**Screening crystals that contain arsenic for a given maximum zone-centre phonon frequency without LO shift**

Among 12 crystals that contain arsenic, which one comes to a maximum zone-centre phonon frequency without LO shift of 702.1 cm⁻¹, within 9.0 cm⁻¹? To find out, PET-MAD-S 1.6 calculations are run in UPET 0.3.1, one crystal at a time. The mean nearest-neighbour distance of each candidate is known from earlier calculations:

| candidate | mean nearest-neighbour distance (Å) |
|---|---|
| InWAs3 (R-3c) | 2.543 |
| Al2GaAs3 (I-4m2) | 2.456 |
| B2SbAs (P-4m2) | 2.146 |
| GaIn5As3N3 (Cm) | 2.265 |
| Al2InSb2As (Cm) | 2.573 |
| Li2AlCuAs2 (R3m) | 2.464 |
| InHgAsS3 (Cc) | 2.397 |
| Al4SbAs3 (Pmm2) | 2.491 |
| Sr2AsBr (R-3m) | 3.140 |
| AlIn4As3P2 (I-4m2) | 2.544 |
| Mg2Pb2As3P (R3m) | 2.612 |
| Zn3As2S2Cl8 (C2/m) | 2.337 |

Among crystals that contain arsenic, a larger mean nearest-neighbour distance has mostly gone with a lower maximum zone-centre phonon frequency without LO shift in earlier results. The search uses this to pick candidates.

1. The first candidate is InHgAsS3, with a maximum zone-centre phonon frequency without LO shift of 356.4 cm⁻¹.
2. The result is too low. We move to a crystal with a smaller mean nearest-neighbour distance, B2SbAs (2.146 Å), which gives 697.1 cm⁻¹.

That matches the target 702.1 cm⁻¹ within the tolerance, and the search ends after two runs.